**Finding the pressure at which CoPtO2 (R-3m) reaches a target mean nearest-neighbour distance**

The mean nearest-neighbour distance of CoPtO2 (R-3m) should come to 1.8961 Å, within 0.0010 Å. Calculations in VASP with r2SCAN show at which pressure this happens. Runs are possible only at 0, 5, 10 and 15 GPa.

The first try uses 0 GPa and yields 1.9244 Å. Because pressure usually brings the atoms closer together, a value that is too high calls for a step toward 10 GPa. That run yields 1.9043 Å. The linear estimate from the last two runs is about 14.1 GPa. We run at 15 GPa, the closest available setting, and get 1.8955 Å. The value falls within the tolerance. No further run is needed.